The band gap of crystals of four elements and the search for a given value

Using LDA in CP2K 2026.2, I calculated the band gap for one candidate at a time, to find which of 13 crystals of four elements reaches 1.075 eV within 0.100 eV. For each candidate, the formation energy has been calculated previously and is given in the following table.

| candidate | structure | formation energy (eV/atom) |
|---|---|---|
| ZrCdCu2Te4 | Aem2 | -0.2299 |
| ZrTiCo2Sb2 | P-4m2 | -0.7254 |
| Si5Ge2PbC4 | R3 | 0.3618 |
| Mg2SiGeN4 | P2_1 | -1.1987 |
| CaZr2PbO6 | P4/mmm | -3.0745 |
| Sn4TeSe6S | Cm | -0.2952 |
| AlGaIn2O6 | R3 | -2.2188 |
| Mg2Zn2CdSe5 | I-4m2 | -0.8331 |
| GaCd2AgSe4 | I-42m | -0.4655 |
| CdHg6Te4Se3 | R3m | -0.1864 |
| GaIn2Sb2As | Pmn2_1 | -0.1450 |
| Ga5InSb3P3 | Cm | -0.1926 |
| AlGa2SbAs2 | C2 | -0.2966 |

For crystals of four elements, earlier results indicate that the band gap is mostly smaller where the formation energy is higher. The choice of candidates followed this.

1. I began with CdHg6Te4Se3, whose band gap came out as 0.000 eV.
2. To bring the value up, the next crystal needed a lower formation energy. I took Mg2SiGeN4, with -1.1987 eV/atom, and the result was 3.677 eV.
3. On a straight line through the two latest results, the target corresponds to a formation energy of about -0.4824 eV/atom. Among the remaining crystals, GaCd2AgSe4 is closest at -0.4655 eV/atom. It gave 0.209 eV.
4. The last two results, taken on a straight line, point to a formation energy of about -0.6486 eV/atom. With -0.7254 eV/atom, ZrTiCo2Sb2 comes nearest of the remaining candidates, and its result was 1.008 eV.

This is the crystal sought. The search took four runs in total.